**Selection of crystals of space group Pm-3m that contain nitrogen by shear modulus**

The question was which of 13 crystals of space group Pm-3m that contain nitrogen had a shear modulus of 185.74 GPa, within 6.00 GPa. The shear modulus was calculated for one candidate at a time with PET-OMat-S in UPET. The formation energy of each candidate, known from earlier calculations, was as follows.

| candidate | formation energy (eV/atom) |
|---|---|
| ZnIr3N | 0.4798 |
| LuSc3N | −0.5639 |
| ZnMo3N | −0.1109 |
| Zr4C3N | −1.1851 |
| Cr3GaN | −0.2689 |
| In4C3N | 1.1809 |
| Ti4C3N | −1.1347 |
| RhRu3N | 0.2494 |
| Hf4C3N | −1.2674 |
| CdIr3N | 0.5306 |
| HgIr3N | 0.7202 |
| ScTi3N4 | −1.8055 |
| V4C3N | −0.6160 |

Earlier results for crystals of space group Pm-3m that contain nitrogen showed that those with a higher formation energy mostly had a lower shear modulus, and this guided the choice of candidates.

The calculation for Ti4C3N, the starting candidate, gave 177.47 GPa. A candidate with a lower formation energy was needed because the result was too low. Hf4C3N, with −1.2674 eV/atom, gave 183.79 GPa. The search ended here, since this was the crystal that had been sought.